### WTeSe (single layer): adjusting biaxial strain in its plane to reach a given band gap

At what biaxial strain in its plane does WTeSe (single layer) have a band gap of 1.479 eV, to within 0.010 eV? I find out with calculations in SIESTA, using LDA. Before these calculations I relaxed the crystal structures with a different method, PBEsol. Calculations can be done at 0, +0.75, +1.5 and +2.25 % and at no other settings.

I start at +2.25 % and obtain 1.225 eV. I began at an extreme setting, and the value came out too low. That leaves the settings on a single side, and of these I take +1.5 % next. The result is 1.307 eV. A straight line through the last two runs reaches the target at about -0.07 %. The nearest setting available is 0 %, which gives 1.486 eV. This meets the target of 1.479 eV within the tolerance, so no further run is needed.